For Ga2SeS (P3m1), the question was at which number of layers its band gap would equal 3.7 eV, within 0.1 eV. It was answered with GLLB-SC calculations run in GPAW. All crystal structures came from an earlier relaxation with r2SCAN+D3(BJ). Only 1, 2, 3 and 4 layers were available as settings for the runs.

The first run, at 4 layers, gave 2.3 eV. Starting from an extreme setting gave a value that was too low. With every remaining setting on one side, 2 layers was tried next, and the result was 2.9 eV.

This moved toward the target without reaching it, so the search continued in the same direction to 1 layer, which gave 3.7 eV. Since this lay within the tolerance, the search was complete.